Finding the shear strain between [010] and [100] that gives TaNbV2O10 (Pm) the wanted effective hole mass

The effective hole mass of TaNbV2O10 (Pm) should come to 2.574 mₑ, within 0.005 mₑ. I searched for the shear strain between [010] and [100] that does this, using PW91 in SIESTA. The calculations can only be done at 0, +1.12, +2.25 and +3.38 %, so those are the values to pick from.

The first run, at +2.25 %, gave 2.546 mₑ. The value was too low. With one point I didn't know the direction, so I tried +3.38 %. That gave 2.571 mₑ. This lies within the tolerance of the target. The search took two runs.